# What pressure brings the change in volume per atom of Si2GeO6 (C222) to a target value

Here the goal is a change in volume per atom of -6.3 % for Si2GeO6 (C222), within 0.2 %, and the setting to vary is pressure. All runs use PBE in VASP 6.6.1. Keep in mind that calculations could only be done for 2, 4, 6 and 8 GPa.

Starting at 6 GPa, the result is -4.9 %.

Since the value is too high and a single point gives no direction, I tried 8 GPa next, which gives -6.4 %.

That matches -6.3 % within tolerance, so the search is done.